This brief records a search among 9 crystals of three elements for a minimum direct gap of 2.448 eV (tolerance 0.100 eV). Each candidate is calculated in turn with Quantum ESPRESSO at the PBE level. Prior to these calculations, all structures were relaxed using r2SCAN. For all candidates, the mean atomic mass is available in advance, as follows.

```
candidate,structure,mean atomic mass (u)
CaZrO3,cubic perovskite,36
LaCuS2,R-3m,67
BaCu2S2,I4/mmm,66
LaCuSe2,R-3m,90
LaAlO3,I4/mcm,43
LaCuO2,R-3m,59
TiAl2Ru,F-43m,51
AlIn2As3,Imm2,80
TaNbS5,P2_1/m,62
```

In earlier results for crystals of three elements, the mean atomic mass and the minimum direct gap mostly move in opposite directions, so that a higher mean atomic mass tends to accompany a smaller minimum direct gap. This informs the choice of candidate.

The search starts with AlIn2As3, and the result is 0.310 eV.

Being too low, the last result points to a lower mean atomic mass. LaCuO2, with 59 u, is calculated next and gives 2.497 eV.

With this result inside the tolerance, the crystal is identified and the search stops.